### A search of crystals that contain barium for a given mean nearest-neighbour distance

Calculations with revTPSS in VASP are used to search 8 crystals that contain barium for one with a mean nearest-neighbour distance of 2.9047 Å, within 0.0300 Å. Only one candidate is calculated at a time. Values of mean atomic mass, already available for all candidates, are listed here.

| candidate | structure | mean atomic mass (u) |
|---|---|---|
| BaSrZr2O6 | R3m | 50 |
| BaF2 | fluorite | 58 |
| BaPtSi3 | I4mm | 83 |
| BaTi2PbO6 | I4mm | 54 |
| BaTiO3 | Amm2 | 47 |
| Ba3SnO | Pm-3m | 109 |
| Ba3GeO | Pm-3m | 100 |
| BaS | rock salt | 85 |

Earlier results for crystals that contain barium show that those with a higher mean atomic mass mostly have a larger mean nearest-neighbour distance. This is used to guide the choice of the next candidate. The first candidate chosen is BaTiO3. Its mean nearest-neighbour distance is calculated as 2.1437 Å. Since the result falls short of the target, the next candidate should have a higher mean atomic mass. Ba3GeO is chosen (100 u), and 2.8999 Å is obtained. The crystal sought has thus been found, after two runs.